### Share of Al replaced by Zn as a route to a target lattice parameter a in LiAl (Fd-3m)

To find the share of Al replaced by Zn that brings the lattice parameter a of LiAl (Fd-3m) to 6.3420 Å within 0.0030 Å, runs with PBEsol in GPAW 26.7.0 are made at several settings. Runs could be performed at 0, 3.12, 6.25 and 12.5 % and at no other settings.

At 12.5 %, the first run yields 6.2900 Å. With the first run placed at the extreme end of the range and its result too low, the search could only move in one direction. 3.12 % was therefore tried next, giving 6.3255 Å. Further along, at 0 %, the value becomes 6.3401 Å, the previous step having been too short. That result is within the tolerance, and no further runs were needed.